Target: a maximum zone-centre phonon frequency without LO shift of 1125.8 cm⁻¹ for SiO2 (P3_221), to within 0.8 cm⁻¹, by varying the pressure. Calculations were done with PBEsol in the unnamed plane-wave code. The settings open to us are limited to 0, 1.5, 3 and 6 GPa.

At 1.5 GPa the result is 1127.4 cm⁻¹.

The value is above the target. With only one point the direction is unclear, so a second run at 3 GPa was made, giving 1123.3 cm⁻¹. No setting meets the tolerance. The target of 1125.8 cm⁻¹ lies between the results for the neighbouring settings 1.5 GPa and 3 GPa, but neither is close enough. The closer is 1.5 GPa, at 1127.4 cm⁻¹. A straight line between the two results reaches the target at about 2.1 GPa.